To locate the pressure at which ZrSiO4 (Cmmm) attains a lattice parameter a of 6.369 Å within 0.004 Å, we performed MACE-MPA-0 calculations in MACE at several settings. Within the present set of calculations, the setting can take only the values 0, 3, 6 and 12 GPa, and values in between are not accessible.

The first run, at 0 GPa, gives 6.415 Å. As the current result is too high and pressure usually shortens the lattice parameters, the search continues on the side this indicates, with 3 GPa. That run gives 6.392 Å. The linear estimate from the last two runs places the target at roughly 6.0 GPa, so the next run is made at 6 GPa, the nearest setting available. It gives 6.370 Å. At 6 GPa the result of 6.370 Å satisfies the target of 6.369 Å, and no further runs are needed. In total, three runs were made.

All calculations made in the course of this search appear in the table below, in the order in which they were run.

```
pressure (GPa)  a (Å)
0               6.415
3               6.392
6               6.370
```